# Finding the biaxial strain in the (001) plane that gives TaNbPdSe6 (Cm) a chosen strain normal to the plane

The goal is to find the biaxial strain in the (001) plane that gives TaNbPdSe6 (Cm) a strain normal to the plane of −0.202 %, within 0.050 %. Calculations with r2SCAN+rVV10 in the unnamed code are used for this. Results can be computed for -1.5, -0.75, +0.75 and +1.5 %, but not for any other setting.

The first run, at −1.5 %, gives 0.500 %. So far the result is too high. Since a crystal that is stretched in a plane usually gets thinner across it, the next setting should be −0.75 %. The run with −0.75 % gives 0.256 %. Following a straight line through the last two points, the target lies near +0.66 %. The next run is therefore at +0.75 %. It gives −0.236 %. This result is within the tolerance of the target. The search ends here.